Goal: a volume per atom of 7.5 Å³ for Be (hcp), within 0.1 Å³, by adjusting the pressure. All runs use PBEsol in GPAW. Calculations can be run at 0, 4, 8, 12 and 16 GPa, but not at values in between or beyond these.

The run at 0 GPa comes first and gives 8.0 Å³. At this point the result was too high. It is known that pressure lowers the volume per atom, so the next run used 8 GPa and gave 7.5 Å³. This result is close enough to the target of 7.5 Å³, and I end the search after two runs.